Which of 9 crystals of two elements has an effective electron mass of 0.475 mₑ, within 0.010 mₑ? I calculate the effective electron mass one candidate at a time with PBE in Quantum ESPRESSO. For each candidate, the band gap is already known from earlier calculations:

```
candidate	band gap (eV)
AgI (rock salt)	0.714
CaO (rock salt)	3.665
InS (Pnnm)	1.512
Ta2O5 (Pmmn)	2.345
AlP (wurtzite)	1.956
BN (zinc blende)	4.467
SiO2 (P6_222)	5.567
SiO2 (Fd-3m)	5.419
ZnS (wurtzite)	2.080
```

Among crystals of two elements, a larger band gap has mostly gone with a larger effective electron mass in earlier results. This guides which candidate I try next.

The first candidate is InS, and its effective electron mass comes out as 0.413 mₑ. Since the value falls short, I move to a larger band gap and choose Ta2O5 (2.345 eV). The result is 0.475 mₑ. This crystal meets the target, which ends the search after two runs.